Sought is a crystal among 12 films with (110) faces whose electron affinity is 1.9 eV (within 0.1 eV). Candidates are calculated one after the other with PBE0@PBE, using GPAW. All structures had been relaxed beforehand, with PBEsol. Values of band gap, known for each candidate from previous calculations, are summarised in the following table.

```
candidate     crystal structure                     film  band gap (eV)
HfSiO4(110)               F-43m                    5.8 Å            3.5
BN(110)             zinc blende                   10.2 Å            4.7
SiCO4(110)               C222_1                    4.4 Å            9.1
InP(110)                      –    8 Å, P at the surface            2.6
CsI(110)              CsCl type                   12.7 Å            5.2
BaTe(110)                     –  10 Å, Ba at the surface            3.0
K2SiF6(110)               Fm-3m                    5.7 Å            9.7
ZnSe(110)           zinc blende                   12.0 Å            3.5
MgO(110)              rock salt                    8.9 Å            4.4
BaPbTe2(110)                  –  10 Å, Pb at the surface            1.9
ZnSnP2(110)               I-42d                    6.0 Å            1.3
GaInP2(110)              Pmn2_1                    7.1 Å            2.2
```

Previous calculations on films with (110) faces mostly show a smaller electron affinity for those with a larger band gap. The search was guided accordingly.

1. The first candidate is InP(110), for which 3.3 eV is obtained.
2. The value lies above the target, and a candidate with a larger band gap is taken: CsI(110) (5.2 eV), which gives 0.9 eV.
3. The linear estimate from the last two results is a band gap of about 4.1 eV. The remaining candidate nearest to that is MgO(110), at 4.4 eV, and it gave 2.0 eV.

The target of 1.9 eV is met within the tolerance, so this crystal is the one that was looked for.